### Finding a crystal with the wanted band gap among crystals of space group P3m1 that contain sulfur

We have 9 crystals of space group P3m1 that contain sulfur and want the one whose band gap is 1.903 eV, give or take 0.080 eV. Using PBE in VASP, we compute the band gap candidate by candidate.

We start from known values. Earlier calculations give the following formation energies:

| candidate | formation energy (eV/atom) |
|---|---|
| Cd3HgS4 | -0.51 |
| Mg3CdSe2S2 | -1.14 |
| K2Pb2CS | 0.24 |
| Mg3Zn3TeS5 | -1.01 |
| Cd4Pb2TeS5 | -0.48 |
| Zn2Hg3PbS6 | -0.34 |
| Zn3Hg3Sn2S8 | -0.34 |
| Be3CdS4 | -0.83 |
| MgCdS2 | -1.02 |

Among crystals of space group P3m1 that contain sulfur, a higher formation energy mostly goes with a smaller band gap, according to earlier results. That helps us pick the next candidate.

1. The first candidate, Cd4Pb2TeS5, comes out at 0.900 eV.
2. Below the target, so we choose Mg3Zn3TeS5, whose formation energy of -1.01 eV/atom is lower, and obtain 0.473 eV.
3. The result for Mg3Zn3TeS5 moved away from the target, against the rule of thumb, so the formation energy is not all that counts. We carry on with the search. Since the result is below the target, we pick Mg3CdSe2S2, with a lower formation energy of -1.14 eV/atom. Result: 2.051 eV.
4. A straight line through the last two results puts the target at a formation energy of about -1.13 eV/atom. Of those left, MgCdS2 comes nearest (-1.02 eV/atom), and it gives 1.917 eV.

That is within the tolerance, so the search is over.